The aim here is to find at which strain along [001] under uniaxial stress the volume per atom of SiO2 (C222_1) comes to 15.87 Å³, within 0.01 Å³. I answer this with PBE calculations in VASP 6.6.1. Calculations can be carried out only at the following settings: -0.5, 0, +0.5 and +1 %.

I started the search at -0.5 %, which gave 15.63 Å³. Given that stretching a crystal usually gives it more volume, and that the value so far was too low, the appropriate next setting was 0 %. At this setting I found 15.72 Å³. The last two runs, joined by a straight line, point to about +0.83 %. At +1 %, the closest available setting, I obtained 15.87 Å³. This lies within the tolerance around the target of 15.87 Å³, so I ended the search after three runs.

The complete sequence of runs described above is listed in the following table.

```
strain (%)  volume per atom (Å³)
-0.5                       15.63
0                          15.72
1                          15.87
```